**Mean nearest-neighbour distance of ZrHfO4 (P-4m2) as a function of biaxial strain in the (001) plane**

The question here is at which biaxial strain in the (001) plane the mean nearest-neighbour distance of ZrHfO4 (P-4m2) comes within 0.0007 Å of 2.0768 Å. I answered it with PBEsol calculations in VASP 6.6.1. Only the settings 0, +0.5, +1 and +1.5 % are open to calculation here.

The first run, at 0 %, gives 2.0671 Å. The current value is too low. From physics, stretching a crystal usually moves its atoms apart. The next setting is therefore +0.5 %, and there the value is 2.0718 Å.

Drawing a straight line through the last two points puts the target at about +1.03 %. At +1 %, the closest available setting, the result is 2.0765 Å. That result lies close enough to the target of 2.0768 Å, and the search stops after three runs.